We want to find the shear strain between [110] and [001] at which the band gap of ZnTe (zinc blende) reaches 2.110 eV, within 0.006 eV. We answer this with calculations using HSE06 in the unnamed plane-wave code. Only the following settings are possible for the runs: 0, +1.2, +2.4 and +3.6 %.

At 0 %, the first run gives 2.155 eV. The search started at one end of the range, and the result was too high. That leaves only the settings on one side. I chose +2.4 % for the next run. The result was 2.071 eV. The last two runs give a linear estimate of about +1.3 %. The nearest available setting is +1.2 %. It gives 2.114 eV. This is within the tolerance, and the search is finished.

The table below lists all runs in the order they were made.

```
strain (%)  band gap (eV)
0                   2.155
2.4                 2.071
1.2                 2.114
```